For Nb2N (P-31m), we look for the share of Nb replaced by Ta that gives a lattice parameter c of 4.996 Å (within 0.003 Å). Calculations with PBE in CP2K will tell us. Runs are possible at 0, 33.3, 66.7, 83.3 and 100 %, and at no other setting.

The first run is at 66.7 %. It gives 4.958 Å. We are too low, and one point says nothing about the slope. Next we run at 83.3 %, and get 4.950 Å. The value moved away from the target. We reverse and run at 0 %. This gives 4.997 Å. That is within the tolerance, so the search ends.

All runs are collected in the following table. They appear in the order in which they were done.

\begin{tabular}{lr}
\hline
share replaced (\%) & c (Å) \\
\hline
66.7 & 4.958 \\
83.3 & 4.950 \\
0 & 4.997 \\
\hline
\end{tabular}